Finding the thickness of a film with (110) faces that gives InAgSe2 (I-42d) a chosen band gap

We look for the thickness of a film with (110) faces at which InAgSe2 (I-42d) has a band gap of 1.933 eV, within 0.030 eV, using HSEsol in the unnamed code. Before these calculations, all structures had been relaxed with r2SCAN. We can run the calculations at 6.6, 8.8, 10.9 and 13.1 Å, and at no other settings.

Starting at 6.6 Å, we get 2.208 eV. Starting from an extreme setting gave a value that is too high. That leaves settings on one side only, and the next run, with 10.9 Å, gives 1.804 eV. The runs at 6.6 Å and 10.9 Å bracket the target. A run at 8.8 Å, between the two, gives 1.921 eV. This meets the target of 1.933 eV within the tolerance, so no further runs are needed. In total the search took three runs.